Sought here is the thickness of a film with (11-20) faces at which AlInAs2 (R3m) attains a mean nearest-neighbour distance of 2.4908 Å, within 0.0010 Å, as calculated with SevenNet-0 in SevenNet. Runs are restricted to 4.2, 6.2, 8.3 and 10.4 Å, and no intermediate settings can be computed.

With the first setting, 8.3 Å, the value is 2.5028 Å. This is above the target, and one run does not show which way to go, so a second run is made at 10.4 Å. It gives 2.5094 Å.

The last step went the wrong way, so the next run is at 6.2 Å, on the other side. It gives 2.4995 Å. At 4.2 Å, beyond the last setting in the same direction, the result is 2.4902 Å. With this, the search is complete after four runs.